Which of 13 films with (11-20) faces has a surface energy of 0.990 J/m², within 0.060 J/m²? To find out, the surface energy is calculated with MACE-MPA-0 in MACE, one candidate at a time.

From earlier calculations, the mean nearest-neighbour distance of each candidate is already known:

| candidate | crystal structure | film | mean nearest-neighbour distance (Å) |
|---|---|---|---|
| ZnGeO3(11-20) | R-3 | 5.0 Å | 1.879 |
| InBSb2(11-20) | P3m1 | 4.0 Å | 2.381 |
| AlCo2Si2(11-20) | P-3m1 | 3.9 Å | 2.302 |
| Ni3N(11-20) | P6_322 | 6.9 Å | 1.836 |
| K4ZnAsP(11-20) | R3m | 5.6 Å | 2.786 |
| Al3GaInAs5(11-20) | R3m | 6.2 Å | 2.467 |
| Si2GeC(11-20) | P3m1 | 3.4 Å | 1.940 |
| PdPtBiSb(11-20) | P3m1 | 8.5 Å | 2.694 |
| RuBiO3(11-20) | R3c | 11.6 Å | 2.081 |
| Zn2TeS(11-20) | R3m | 6.1 Å | 2.396 |
| CoCu(11-20) | WC type | 7.4 Å | 2.402 |
| GaAlP2(11-20) | P3m1 | 7.8 Å | 2.333 |
| Al3Rh(11-20) | P-6m2 | 7.3 Å | 2.532 |

Within films with (11-20) faces, earlier results link a larger mean nearest-neighbour distance to a lower surface energy in most cases. That link steers the choice. The search starts with RuBiO3(11-20), whose surface energy turns out to be 0.852 J/m². The value is below the target, so the next choice is Si2GeC(11-20), with a smaller mean nearest-neighbour distance of 1.940 Å, and it gives 0.630 J/m². The value for Si2GeC(11-20) moves the wrong way, showing that more than mean nearest-neighbour distance matters. The search carries on. Since the result is too low, the search turns to Ni3N(11-20), whose mean nearest-neighbour distance is smaller at 1.836 Å. Its result is 2.132 J/m². A straight line through the last two results puts the target at a mean nearest-neighbour distance of about 1.915 Å. Of the crystals left, ZnGeO3(11-20) comes nearest, at 1.879 Å, and gives 0.950 J/m². That is close enough to the target to end the search, after four runs, with this crystal.